### Searching among crystals of space group Amm2 that contain oxygen for a crystal with a set band gap

Among 9 crystals of space group Amm2 that contain oxygen, I look for one whose band gap is 2.350 eV within 0.080 eV. Each candidate gets its own WC calculation in SIESTA.

The mean atomic mass of all candidates is known beforehand. It is given in the following table.

| candidate | mean atomic mass (u) |
|---|---|
| BaCaCu2O4 | 46.06 |
| Sr2ZrTiO6 | 41.03 |
| BaZr2PbO6 | 62.30 |
| Ta3VO10 | 53.84 |
| Sr2ScNbO6 | 40.91 |
| KLaTi2O6 | 36.97 |
| KLaHf2O6 | 63.10 |
| KLaZr2O6 | 45.64 |
| BaCaZr2O6 | 45.59 |

Among crystals of space group Amm2 that contain oxygen, a higher mean atomic mass has mostly gone with a larger band gap in earlier results, and this guides my choice.

1. I start with BaCaZr2O6, which gives 3.240 eV.
2. That is too high, so I take a crystal with a lower mean atomic mass next: KLaTi2O6, whose mean atomic mass is 36.97 u. It gives 1.807 eV.
3. A linear estimate from the last two results gives a mean atomic mass of roughly 40.24 u. The closest remaining candidate is Sr2ScNbO6 (40.91 u), which yields 1.224 eV.
4. With Sr2ScNbO6 the result went the wrong way, which shows that the mean atomic mass is not the only factor. I carry on. Being too low, the result calls for a higher mean atomic mass. Sr2ZrTiO6, with 41.03 u, gives 2.309 eV.

This is the crystal I was looking for, so the search ends here.